## Candidates for a target band gap among crystals that contain germanium

Target: a band gap of 1.050 eV, within 0.200 eV, among 10 crystals that contain germanium. Each candidate is calculated separately with G0W0@PBEsol in VASP. Lattice parameters and atomic positions come from an earlier relaxation with PBEsol. Each candidate is listed with its mean atomic mass, which is already known.

```
candidate          mean atomic mass (u)
Hf2SiGeO8 (P-4m2)                 48.81
Si3Ge4Sn (P-43m)                  61.69
Na2GeO3 (Cmc2_1)                  27.77
SiGe2 (Imm2)                      57.78
GeC (zinc blende)                 42.32
Si2Ge (Imma)                      42.93
Si5GeC6 (P3m1)                    23.76
Ge3C5 (P-43m)                     34.74
Li2ZnGeO4 (C2/m)                  26.99
ZrGeO4 (P-4m2)                    37.98
```

In earlier results for crystals that contain germanium, mean atomic mass and band gap mostly move in opposite directions, with a higher mean atomic mass corresponding to a smaller band gap. Candidates are chosen accordingly. The search begins with ZrGeO4, for which the calculated band gap is 2.232 eV. Since the result exceeds the target, the search turns to Hf2SiGeO8, whose mean atomic mass is higher, at 48.81 u. Its result is 4.963 eV. With Hf2SiGeO8 the result moved away from the target. The dependence on mean atomic mass is only approximate, and further candidates are tried. Since the result exceeds the target, the search turns to Si3Ge4Sn, whose mean atomic mass is higher, at 61.69 u. Its result is 0.663 eV. A straight line through the previous two results gives a mean atomic mass of about 60.53 u for the target. Next is SiGe2 (57.78 u), the nearest remaining, with 0.917 eV. This meets the target within the tolerance, and the search among the crystals ends here.